To find which of 8 crystals of space group R32 has a net spin moment per atom of 0.189 μB within 0.020 μB, we run PBEsol calculations in Quantum ESPRESSO, one candidate at a time.

The density of states near the Fermi level of every candidate is already known from earlier calculations. The table below collects these values.

```
candidate,DOS within 0.2 eV of the Fermi level (states/eV per atom)
SrTiFe2O6,0.486
CaZrFe2O6,0.474
CaZrRu2O6,0.552
SrTi3O6,0.519
VAlO3,0.496
SrZrFe2O6,0.415
VAlS3,0.518
VAlSe3,0.547
```

The choice is guided by earlier results for crystals of space group R32: those whose density of states near the Fermi level is higher mostly have a net spin moment per atom that is smaller.

We begin with SrTiFe2O6, whose net spin moment per atom comes out as 0.623 μB.

That is too high, so we turn to a crystal with a higher density of states near the Fermi level: CaZrRu2O6, whose density of states near the Fermi level is 0.552 states/eV per atom. It gives 0.189 μB.

So this crystal is the one sought, found in two runs.